Adjusting the share of V replaced by Nb to set the volume per atom of VB2 (P6/mmm)

For VB2 (P6/mmm), the goal is a volume per atom of 8.933 Å³ within 0.080 Å³, and SevenNet-l3i5 calculations in SevenNet 0.13.0 are used to find the share of V replaced by Nb that achieves it. Because the runs could be performed only at 0, 33.3, 66.7 and 100 %, the search for the wanted value is restricted to these settings.

The search opens with a run at 33.3 %, which gives 8.468 Å³. That value falls short of the target, but one run alone does not tell which way to move, so we add a run at 66.7 %, which gives 8.963 Å³. The result falls within the tolerance, which ends the search after two runs. Interpolated between the calculated settings, the point giving exactly 8.933 Å³ lies at about 64.7 %.